# Pressure and the minimum optical phonon frequency of FePd (P4/mmm)

The aim is to find the pressure for which FePd (P4/mmm) has a minimum optical phonon frequency of 181.61 cm⁻¹, to within 0.90 cm⁻¹. Calculations with r2SCAN, carried out in VASP, serve this purpose. For this purpose, computations are limited to the values 0, 2.5, 5, 7.5 and 10 GPa.

At 0 GPa, the first run produces a value of 166.93 cm⁻¹.

Because the initial run employed an extreme setting and its result fell short of the target, the search can continue in one direction only. The setting 2.5 GPa is taken next and yields 171.97 cm⁻¹.

The last two runs, joined by a straight line, indicate the target at roughly 7.3 GPa. The closest setting that can be used is 7.5 GPa, where the result is 181.13 cm⁻¹.

With 181.13 cm⁻¹ at 7.5 GPa, the target is reached. The search thus concluded after three runs.